This memo records a search for the biaxial strain in the (0001) plane at which TaNb5C6 (P-6) has a strain normal to the plane of -1.769 %, within 0.200 %, using PBEsol in VASP 6.6.1. Calculations can be carried out for -2, -1, +1 and +2 % only, and at no other setting.

The first run, at -2 %, gives 1.756 %. Status: too high. Because a crystal that is stretched in a plane usually gets thinner across it, the search moves to -1 %, which yields 0.842 %. Drawing a straight line through the last two points puts the target near +1.9 %. The run at +2 %, the closest available setting, gives -1.681 %. This satisfies the tolerance, so no further runs are needed. Total: three runs.